We searched 11 films with (100) faces that contain fluorine for a crystal whose minimum direct gap equals 0.95 eV to within 0.20 eV, calculating one candidate at a time with PBE in Quantum ESPRESSO. Earlier calculations had given the mean nearest-neighbour distance of every candidate. These values are collected in the following table.

```
candidate         crystal structure                     film  mean nearest-neighbour distance (Å)
Sr2ZnCdP2F2(100)                  –   8 Å, Cd at the surface                               2.4301
Al4N3F3(100)                     C2                    4.1 Å                               1.8740
KAlBrF3(100)                      –   7 Å, Br at the surface                               1.9992
Sr2MgZnP2F2(100)                  –   8 Å, Mg at the surface                               2.4109
KAlF4(100)                        –    7 Å, F at the surface                               1.8711
MgZnF4(100)                    Cmmm                   13.4 Å                               1.9984
BiF3(100)                      Pnma                    9.8 Å                               2.1854
Mg2Zn2ClF7(100)                   –  13 Å, Cl at the surface                               2.0591
SrZnPF(100)                  P4/nmm                    4.0 Å                               2.3790
KAlClF3(100)                      –   7 Å, Cl at the surface                               1.9638
SrAgSeF(100)                 P4/nmm                    4.2 Å                               2.5269
```

Among films with (100) faces that contain fluorine, earlier results showed that the minimum direct gap was mostly smaller where the mean nearest-neighbour distance was larger, and candidates were chosen accordingly.

The initial candidate, BiF3(100), gave a minimum direct gap of 4.47 eV. The result was too high, so a crystal with a larger mean nearest-neighbour distance was chosen next: Sr2ZnCdP2F2(100), with a mean nearest-neighbour distance of 2.4301 Å. It gave 0.47 eV. A straight line through the last two results placed the target at a mean nearest-neighbour distance of about 2.4007 Å. Of the remaining candidates, Sr2MgZnP2F2(100) came closest (2.4109 Å) and gave 0.78 eV. This crystal met the requirement, and the search ended after three runs.